We want the biaxial strain in the (001) plane at which FeNi2Pt3 (P2/m) has a volume per atom of 12.790 Å³, give or take 0.030 Å³. The runs below use PBEsol in VASP 6.6.1. For this one, runs can be done at -1.6, -0.8, 0, +0.8 and +1.6 % and nowhere in between.

At 0 % the result is 13.029 Å³. The value so far is too high. Since stretching a crystal usually gives it more volume, the next setting to try is -1.6 %, and that gives 12.780 Å³.

The run at -1.6 % gives 12.780 Å³, which meets the target of 12.790 Å³. In all, that was two runs. Between the runs, 12.790 Å³ itself would be hit at around -1.536 %.